**Choice of strain along [1-100] under uniaxial stress for a required mean nearest-neighbour distance in GaInO3 (R-3)**

Task: find the strain along [1-100] under uniaxial stress at which the mean nearest-neighbour distance of GaInO3 (R-3) reaches 2.001 Å, within 0.001 Å. Calculations use PBE in VASP. We can run at -2.4, -1.6, -0.8 and 0 % and at no other setting.

First run, at 0 %: 2.013 Å. The last result was too high. The next step follows because stretching a crystal usually moves its atoms apart. It is −0.8 %, which gives 2.009 Å. A straight line through the last two runs reaches the target at about −2.40 %. The nearest available setting is −2.4 %. It gives 2.002 Å. This is within the tolerance. The search ends after three runs.